Target: a minimum direct gap of 2.82 eV, within 0.10 eV, among 8 crystals that contain arsenic. Each candidate is calculated separately with PBE in VASP. Before these calculations, the structures had been relaxed with PBEsol. The candidates, with their mean atomic mass, which is known already:

<table>
<tr><th>candidate</th><th>mean atomic mass (u)</th></tr>
<tr><td>Ga3As2P (Imm2)</td><td>65</td></tr>
<tr><td>Al5InAs6 (Cm)</td><td>58</td></tr>
<tr><td>Al2BAs3 (P3m1)</td><td>48</td></tr>
<tr><td>AlGaInAs3 (P3m1)</td><td>73</td></tr>
<tr><td>NbAsO4 (Pna2_1)</td><td>39</td></tr>
<tr><td>Ga6AsP5 (P3m1)</td><td>54</td></tr>
<tr><td>Ga3AlAs4 (P3m1)</td><td>67</td></tr>
<tr><td>AlTlAsP (P3m1)</td><td>84</td></tr>
</table>

Past results on crystals that contain arsenic point one way. A higher mean atomic mass usually comes with a smaller minimum direct gap, and that helps decide what to try.

Candidate 1 is AlGaInAs3, with a minimum direct gap of 0.18 eV.

That's too low, so next is a crystal with a lower mean atomic mass: NbAsO4, at 39 u. It gives 2.96 eV.

Too high. Going to a higher mean atomic mass, I picked Al2BAs3 (48 u), which gives 0.39 eV.

Nothing found after three runs. The goal was 2.82 eV, and the results point to a mean atomic mass somewhere between 39 u and 48 u. No candidate left to try sits in that range. The nearest value came from NbAsO4, with 2.96 eV.